We want to find the biaxial strain in the (11-20) plane that brings the density of TiWGe (P-62m) to 10.852 g/cm³, with a tolerance of 0.010 g/cm³, using PBEsol calculations in GPAW 26.7.0. Runs are available only at -1, -0.5, 0, +0.5 and +1 %, and no intermediate settings may be used.

Our first run is made at -1 %, and it gives 11.005 g/cm³. At this stage the value is too high. It is known that stretching a crystal usually lowers its density, and so the setting 0 % should bring the value closer to the target. The run gives 10.901 g/cm³. A straight line through the last two runs reaches the target at about +0.47 %. The nearest available setting is +0.5 %, and it gives 10.852 g/cm³. That settles it: +0.5 % gives 10.852 g/cm³, which meets the target of 10.852 g/cm³ after three runs.

To close the exercise, the table below summarizes each run in the sequence in which it was made.

```
strain (%)  density (g/cm³)
-1                   11.005
0                    10.901
0.5                  10.852
```